Data on AlBN2 (P3m1): biaxial strain in the (0001) plane and the resulting volume per atom

The aim is to find the biaxial strain in the (0001) plane at which the volume per atom of AlBN2 (P3m1) reaches 7.99 Å³, to within 0.03 Å³. The volume per atom is calculated with PBEsol in Quantum ESPRESSO 7.5. Calculations are available only at the following settings: -4.5, -3, -1.5 and 0 %.

At 0 %, the first run yields 8.19 Å³. The next run uses -3 % and gives 7.77 Å³. This choice follows from the value so far being too high, since stretching a crystal usually gives it more volume. A linear estimate based on the last two runs gives about -1.4 %. Taking the nearest available setting, -1.5 %, the result is 7.98 Å³. That is close enough to 7.99 Å³, and no further runs are made. In total three runs were needed.